**Finding the biaxial strain in the (0001) plane that gives Ga8Se5S3 (P3m1) a desired density**

The aim here is to find the biaxial strain in the (0001) plane at which Ga8Se5S3 (P3m1) has a density of 4.579 g/cm³ to within 0.007 g/cm³. We address this with r2SCAN+D3(BJ) in the unnamed code. Runs are available at -1, -0.5, 0, +0.5 and +1 % and at no other settings.

The first run, at 0 %, gives 4.647 g/cm³. The value so far is too high. Since stretching a crystal usually lowers its density, the next run moved to +0.5 %, which gave 4.613 g/cm³.

The linear estimate based on the last two runs is about +1.00 %. Running at +1 %, the nearest setting on offer, gives 4.580 g/cm³. This is within the tolerance of the target value, so the search ends here after three runs.